Biaxial strain in the (001) plane and the mean nearest-neighbour distance of Zn3CdO4 (Cm)

The target was a mean nearest-neighbour distance of 2.0036 Å, within 0.0008 Å, for Zn3CdO4 (Cm), to be reached by choosing the biaxial strain in the (001) plane. The calculations were done with PBEsol+D3 in SIESTA 5.4.2. The settings open to the runs were limited to 0, +1.2, +2.4 and +3.6 %.

The search began at 0 %, which gave 1.9871 Å. The last value was too low. The next setting, +1.2 %, was taken from the side indicated by the fact that stretching a crystal usually moves its atoms apart, and the run gave 1.9919 Å. A straight line through the last two runs reached the target at about +4.1 %. The nearest available setting was +3.6 %, which gave 2.0032 Å. That value was close enough to 2.0036 Å, and the search stopped there, having taken three runs.

The table below gives the full list of runs described above, ordered as they were made.

| strain (%) | mean nearest-neighbour distance (Å) |
|---|---|
| 0 | 1.9871 |
| 1.2 | 1.9919 |
| 3.6 | 2.0032 |